Among 9 crystals of space group P3m1, one with a minimum direct gap of 1.17 eV is sought. The tolerance is 0.10 eV. Calculations run one by one with GPAW 26.7.0 and r2SCAN.

The mean atomic mass of each candidate is already known. The table lists it.

| candidate | mean atomic mass (u) |
|---|---|
| Cd3SeS2 | 80.05 |
| BeHg2Te3 | 132.17 |
| SiC7 | 14.02 |
| Zn2Cd4Se3S3 | 76.12 |
| Cd3HgSe2S2 | 94.99 |
| TiSi2GeO8 | 25.39 |
| MgGeN2 | 31.24 |
| Al2BiAs | 84.47 |
| Zn3Cd3SeS5 | 64.39 |

For crystals of space group P3m1, the mean atomic mass and the minimum direct gap tend to move in opposite directions. A higher mean atomic mass usually means a smaller minimum direct gap. The search uses this pattern. The search starts with Al2BiAs. The result is 0.20 eV. The result falls short. Next comes Zn2Cd4Se3S3, with a lower mean atomic mass of 76.12 u. The calculation gives 1.22 eV. With this result the search is complete after two runs. This crystal is the answer.